Choice of the uniaxial strain along x for a given energy above the undeformed crystal of ZnSiP2 (chalcopyrite)

Calculations with PBEsol in the unnamed plane-wave code are used to find at which uniaxial strain along x the energy above the undeformed crystal of ZnSiP2 (chalcopyrite) comes to 4.3 meV/atom, within 0.3 meV/atom. The available settings are +0.75, +1.5, +2.25 and +3 %. No other settings can be run.

The search begins at +1.5 %, which gives 1.9 meV/atom. So far the value is too low. We know that the energy rises as the crystal is deformed further. The search therefore moves to +2.25 % and obtains 4.2 meV/atom. That is close enough to 4.3 meV/atom. No further runs are needed.